### Searching films that contain nitrogen for a wanted minimum direct gap

Using PBEsol in VASP 6.6.1, I compute the minimum direct gap of one candidate after another among 13 films that contain nitrogen until one is at 1.23 eV to within 0.10 eV.

Earlier calculations give the following mean nearest-neighbour distances for the candidates:

\begin{tabular}{lrrr}
\hline
candidate & crystal structure & film & mean nearest-neighbour distance (Å) \\
\hline
MgSnN2(11-20) & P3m1 & 3.4 Å & 1.96 \\
YSc2N3(110) & I4/mmm & 4.6 Å & 2.16 \\
Ga2PN(100) & Pmn2\_1 & 3.5 Å & 1.95 \\
AlGaPN(11-20) & P3m1 & 8.6 Å & 2.00 \\
Ca2IN(11-20) & R-3m & 3.8 Å & 2.46 \\
ScAlN2(010) & Pmmn & 6.5 Å & 2.08 \\
SiN2(001) & Pa-3 & 8.9 Å & 1.59 \\
NaSnN(11-20) & P6\_3mc & 6.6 Å & 2.15 \\
In3As2N(100) & Imm2 & 8.1 Å & 2.29 \\
Si4AsN3O2(110) & – & 9 Å, As at the surface & 1.73 \\
Ga5In3As2N10(11-20) & – & 8 Å, As at the surface & 1.94 \\
Sr4MgZnN4(100) & Cmmm & 8.1 Å & 2.15 \\
GaInN2(010) & Pmc2\_1 & 5.8 Å & 1.95 \\
\hline
\end{tabular}

Among films that contain nitrogen, a larger mean nearest-neighbour distance has mostly gone with a smaller minimum direct gap in earlier results, so I let that guide the choice. I started with YSc2N3(110) and got 0.27 eV. To bring the value up I chose Ga2PN(100), whose mean nearest-neighbour distance of 1.95 Å is smaller. Its result is 2.73 eV. The last two results point, along a straight line, to a mean nearest-neighbour distance near 2.08 Å. I ran ScAlN2(010), whose mean nearest-neighbour distance is 2.08 Å, and got 1.14 eV. Close enough to 1.23 eV. This is the one.